Among 12 films with (110) faces, I looked for one with a surface energy of 0.6 J/m², within 0.1 J/m², calculating one at a time with PET-MAD-S 1.6+D3(BJ) in UPET 0.3.1.

For each candidate, the mean nearest-neighbour distance is known from previous calculations:

| candidate | crystal structure | film | mean nearest-neighbour distance (Å) |
|---|---|---|---|
| HgSe(110) | zinc blende | 8.7 Å | 2.593 |
| RbK2Cl3(110) | I4/mmm | 9.5 Å | 3.123 |
| InP(110) | zinc blende | 12.6 Å | 2.522 |
| Ga2AsP(110) | Pmc2_1 | 3.4 Å | 2.319 |
| NbAs(110) | I4_1md | 7.3 Å | 2.546 |
| Ga2BiSb(110) | I-42d | 8.9 Å | 2.667 |
| InN(110) | zinc blende | 14.1 Å | 2.125 |
| CaCl2(110) | fluorite | 9.4 Å | 2.763 |
| CsKF2(110) | P4/mmm | 11.4 Å | 2.725 |
| BeS(110) | zinc blende | 10.3 Å | 2.058 |
| LaSO(110) | Cmce | 10.9 Å | 2.215 |
| Na3Li3I2Cl4(110) | P2/m | 6.9 Å | 2.478 |

For films with (110) faces, previous results suggest that the mean nearest-neighbour distance and the surface energy mostly move in opposite directions. Candidates with a larger mean nearest-neighbour distance should therefore have a lower surface energy, and I chose on that basis.

The first candidate was InN(110), and its surface energy came out as 1.7 J/m². To bring the value down, I chose HgSe(110), with a larger mean nearest-neighbour distance of 2.593 Å, and it gave 0.3 J/m². A linear estimate from the last two results gives a mean nearest-neighbour distance of about 2.493 Å. The nearest candidate still left was Na3Li3I2Cl4(110) (2.478 Å), which gave 0.3 J/m². To bring the value up, I chose Ga2AsP(110), with a smaller mean nearest-neighbour distance of 2.319 Å, and it gave 0.7 J/m². Since this is within the tolerance, this crystal is the answer, found after four runs.